Which biaxial strain in the (001) plane brings the basal-plane phonon-limited resistivity at 300 K of MoSi2 (I4/mmm) to 13.65 μΩ cm, within 0.20 μΩ cm, was established by successive r2SCAN calculations with the unnamed plane-wave code. Only the settings -2.4, -1.2, 0 and +1.2 % can be examined, as the runs are restricted to these values.

The search begins at 0 %, where the value is 16.39 μΩ cm. The result lies above the target. To find out which way to go, a further run at +1.2 % was performed, which gives 18.18 μΩ cm. Drawing a straight line through the last two points suggests a setting of about -1.8 %. The calculation at -2.4 %, the nearest possible value, gives 13.68 μΩ cm. That result falls within the tolerance, which brought the search to an end.

All runs mentioned in the preceding account are summarized below in their original order.

| strain (%) | basal-plane phonon-limited resistivity at 300 K (μΩ cm) |
|---|---|
| 0 | 16.39 |
| 1.2 | 18.18 |
| -2.4 | 13.68 |